Search among films with (110) faces for a given ionisation energy

Calculations with PBEsol in PySCF, one candidate at a time, look for an ionisation energy of 4.80 eV within 0.06 eV among 10 films with (110) faces. The band gap of the candidates, from earlier calculations:

| candidate | crystal structure | film | band gap (eV) |
|---|---|---|---|
| AlSb(110) | zinc blende | 10.9 Å | 0.4 |
| Al3Sb2P(110) | – | 13 Å, P at the surface | 0.5 |
| SnPbSe2(110) | – | 9 Å, Sn at the surface | 0.8 |
| Eu2TeSe(110) | P4/mmm | 6.2 Å | 0.2 |
| SnSeS(110) | I4_1md | 7.9 Å | 0.7 |
| InAs(110) | – | 11 Å, As at the surface | 0.6 |
| ZnS(110) | zinc blende | 9.5 Å | 2.4 |
| In2TeS(110) | Pmn2_1 | 7.8 Å | 0.7 |
| AlN(110) | zinc blende | 4.6 Å | 1.6 |
| In5Sb2As3(110) | – | 11 Å, Sb at the surface | 0.4 |

The search is guided by earlier results for films with (110) faces: where the band gap is larger, the ionisation energy is mostly higher as well.

The first candidate, Al3Sb2P(110), gives 5.11 eV. Above the target, so a smaller band gap is tried next. Eu2TeSe(110), at 0.2 eV, gives 3.71 eV. Below the target, so a larger band gap is tried next. AlSb(110), at 0.4 eV, gives 4.78 eV. Match found after three runs: this crystal meets 4.80 eV within tolerance.